## Band gap of WMoO6 (P4cc) as a function of biaxial strain in the (001) plane

At what biaxial strain in the (001) plane does the band gap of WMoO6 (P4cc) come to 3.181 eV, to within 0.007 eV? I looked for it with PBE0@PBE, run in GPAW 26.7.0. I took structures that had already been relaxed with r2SCAN. Any run would have to use one of -2.25, -1.5, -0.75 and 0 %.

The first run, at 0 %, gives 3.124 eV.

My first run sat at the very end of the available settings. Its value came out too low. So the search can only move in one direction. I ran −1.5 % next. The result is 3.223 eV.

From the last two runs, a linear estimate gives about −0.86 %. The closest available choice is −0.75 %. The result there is 3.179 eV.

That is close enough to the target of 3.181 eV, and I stopped there.